Search over biaxial strain in the (0001) plane for a target mean nearest-neighbour distance of TiAs (NiAs type)

For TiAs (NiAs type), the biaxial strain in the (0001) plane is sought at which the mean nearest-neighbour distance equals 2.598 Å to within 0.001 Å. The runs were made in CP2K 2026.2 with PBEsol. Runs are possible at -0.8, 0, +0.8 and +1.6 % and at no other settings.

A first run was made at 0 %, giving 2.591 Å. Because stretching a crystal usually moves its atoms apart, a value that is too low indicates on which side the next setting should lie. The run is therefore made with +1.6 %. It gives 2.605 Å. According to a straight line through the last two points, the target lies at about +0.80 %. A run at the nearest setting, +0.8 %, yielded 2.598 Å. As the target is reached within the tolerance, the search is stopped. Three runs were made in all.